Identifying one of the crystals of two elements with a specified bulk modulus

This entry records a search among 11 crystals of two elements for one with a bulk modulus of 24.1 GPa, to within 3.0 GPa. Candidates are calculated one after another using revPBE+D3 in SIESTA.

The volume per atom of each candidate is known from earlier calculations and is listed below.

```
candidate	structure	volume per atom (Å³)
Sb2S3	R-3m	24.7
MgBr2	R-3m	26.9
ZnF2	Pbcn	11.6
MgI2	R-3m	34.8
Na3P	I4/mmm	20.9
InSe	P-6m2	30.1
InTe	P-6m2	36.4
CaCl2	fluorite	25.7
MgCl2	R-3m	22.5
MgF2	Pbcn	11.4
HgF2	fluorite	14.3
```

The choice is guided by a trend seen in earlier results for crystals of two elements: where the volume per atom is larger, the bulk modulus is mostly lower.

The search began with InSe. Its bulk modulus came out as 33.5 GPa. The value lies above the target. The next calculation was for MgI2, which has a larger volume per atom (34.8 Å³), and the result was 23.4 GPa. The result matches the target of 24.1 GPa, so this is the crystal that was looked for. The search took two runs.